Which of 8 crystals of space group Amm2 has a density of 5.25 g/cm³, within 0.10 g/cm³? The density is calculated with rev-vdW-DF2 in VASP for one candidate at a time.

Each candidate's mean atomic mass is known in advance and appears in the following table.

```
candidate  mean atomic mass (u)
MgPbO2                     65.9
MgZnTe2                    86.2
NbSn2SbO6                  54.8
InB2N3                     29.7
MgGeO2                     32.2
MgSnO2                     43.8
Au2ICl                    139.1
HgPI2N                     99.9
```

Among crystals of space group Amm2, a higher mean atomic mass mostly goes with a higher density, according to earlier results. The search makes use of this.

The calculation for MgPbO2, taken first, yields 7.59 g/cm³.

This result is too high, so the next candidate has a lower mean atomic mass: InB2N3, with 29.7 u. It gives 4.58 g/cm³.

A straight line through the previous two results reaches the target at a mean atomic mass of about 37.8 u. Calculating MgGeO2, the closest remaining candidate at 32.2 u, gives 4.53 g/cm³.

Contrary to the rule of thumb, MgGeO2 lies further from the target than the previous candidate. Other factors besides the mean atomic mass evidently matter, and the search goes on. To raise the value, the next candidate is MgSnO2, with a higher mean atomic mass of 43.8 u. Its result is 5.22 g/cm³.

This crystal fulfils the condition, which concludes the search.